Finding which of the 12 crystals that contain erbium has a net spin moment per atom outside the frozen 4f shells of 1.39 μB, within 0.06 μB, meant calculating the candidates one after the other, which I did with PBE+U in VASP 6.6.1. From earlier calculations, the volume per atom of each candidate is already known, as the table below shows.

| candidate | volume per atom (Å³) |
|---|---|
| EuEr4Fe2B7 (Cmmm) | 15.5 |
| EuEr2S4 (Pnma) | 24.1 |
| ErMnO3 (P6_3cm) | 12.6 |
| SrErFe4O7 (C2) | 13.8 |
| Sr4Er2Co6O13 (Fmmm) | 13.7 |
| GdEr3SeS5 (P2_1/m) | 23.6 |
| EuEr4Rh6Sn18 (F-43m) | 23.7 |
| SrErMn4O7 (Cmc2_1) | 14.9 |
| GdErNiSb2 (P6_3mc) | 24.3 |
| Eu2Er4Al2Si7 (C2/m) | 20.7 |
| Eu2ErTaO6 (Fm-3m) | 14.7 |
| KErMnO4 (P4/nmm) | 13.1 |

Among crystals that contain erbium, a larger volume per atom has mostly gone with a larger net spin moment per atom outside the frozen 4f shells in earlier results, which helped decide which candidate to try.

The search began with GdEr3SeS5, at 0.70 μB. The value fell short, so I went on to GdErNiSb2, whose volume per atom of 24.3 Å³ is larger. It came out at 1.41 μB. That matches 1.39 μB, so this crystal is the one the search was after.